This search looks for the pressure at which the minimum direct gap of Sr2HfPbO6 (Fm-3m) hits 3.243 eV to within 0.020 eV, using r2SCAN as implemented in VASP 6.6.1. The setup allows runs at 0, 1.5, 3 and 4.5 GPa and at nothing in between.

At 0 GPa the result is 3.191 eV.

With the first run at an end of the range and its value too low, there is just one side left to search. Next in line is 1.5 GPa, giving 3.307 eV. The search ends without a match. The target of 3.243 eV lies between the results for 0 GPa and 1.5 GPa, which are neighbouring settings, but neither result is within the tolerance. The closer one is 0 GPa, with 3.191 eV. A straight line between the two results reaches the target at about 0.7 GPa.